Search of crystals of three elements for a set value of effective electron mass

The aim is to find which of 10 crystals of three elements has an effective electron mass of 0.22 mₑ, to within 0.01 mₑ. The effective electron mass is calculated with LDA in SIESTA, one candidate at a time. The geometries were taken from an earlier relaxation with PBEsol. The following table lists the band gap of the candidates, drawn from calculations carried out earlier.

```
candidate  structure  band gap (eV)
AlBi3O6           R3            2.1
CdPb2Se3       P-3m1            0.4
Ga5In2N7       I-4m2            0.9
Al2SbAs        F-43m            0.5
Ca4PdS6         R-3c            0.6
GeSn2N4       P2_1/m            0.6
In2CdS4          I-4            1.5
Zn2SiO4        I-42d            2.9
MgHfO3        I4/mcm            2.0
Al4GaN5         R-3m            3.0
```

In earlier results for crystals of three elements, a larger effective electron mass was mostly found where the band gap was larger. This relation, limited to crystals of three elements, is used to select candidates.

The search starts with AlBi3O6, which gives 1.22 mₑ. Too high, so the search moves to a smaller band gap. CdPb2Se3, at 0.4 eV, yields 0.21 mₑ. Being within the tolerance, this crystal satisfies the search, and no further candidates are examined.